For SnF4 (I4/mmm), the biaxial strain in the (001) plane is adjusted until the minimum direct gap comes to 3.20 eV, within 0.01 eV. The minimum direct gap is calculated with LDA in CP2K. Runs are available only at -1.6, -0.8, 0, +0.8 and +1.6 %.

At 0 %, the first run gives 3.27 eV. The result is too high. To learn the direction, a second run is made at +1.6 %. It gives 3.21 eV. The target of 3.20 eV is reached within the tolerance. The search ends here after two runs.